To find the pressure at which PbS (rock salt) has a band gap of 0.356 eV within 0.020 eV, runs at several settings are calculated with r2SCAN in VASP. Calculations are available only at 0, 1.5, 3 and 6 GPa.

The search begins at 0 GPa, which gives 0.703 eV. At the first setting, which lies at the edge of the range, the value was too high. The search continues on the only side left, with 3 GPa, and the result is 0.520 eV. A linear estimate from the two latest runs gives about 5.7 GPa. Running at 6 GPa, the closest available setting, yields 0.345 eV. This meets the target of 0.356 eV within the tolerance, which ends the search.